Calculations with SCAN in VASP are used to find a strain along [001] under uniaxial stress for ZrHfO4 (P-4m2). At that setting, the minimum direct gap should equal 4.874 eV within 0.004 eV. The structures used here come from an earlier relaxation with PBE. The choice of setting is limited. A run can be made at -1.6, -0.8, 0, +0.8 and +1.6 % only.

At 0 %, the starting point, the value is 4.848 eV. This is too low. One run does not show which way to go. A second run is therefore made at −1.6 %. It gives 4.737 eV. The result moved further from the target. The next setting, +0.8 %, lies on the other side. There the value is 4.862 eV. The value approached the target without reaching it. We therefore go on to +1.6 %, which yields 4.873 eV. This lies within the tolerance of the target, so the search ends.